## In-plane stress of GaAl3N4 (R-3m) as a function of biaxial strain in the (11-20) plane

Calculations with MACE-MPA-0, performed in MACE 0.3.16, are used to determine the biaxial strain in the (11-20) plane at which GaAl3N4 (R-3m) attains an in-plane stress of −9.5 GPa, within 0.8 GPa. The setting can take only the values -1.5, -0.75, +0.75 and +1.5 %, and no others are available for calculation.

At +1.5 %, the first run yields 7.9 GPa. At this stage the result was too high. It is known that more stretching needs more tensile stress. Accordingly, the search moved to −0.75 %, where the calculated value was −4.4 GPa. Drawing a straight line through the two latest results gives about −1.68 % for the target. The run is made at −1.5 %, the nearest available setting, and yields −9.0 GPa. As this is within the tolerance of the target value, no further runs were made. The search required three runs.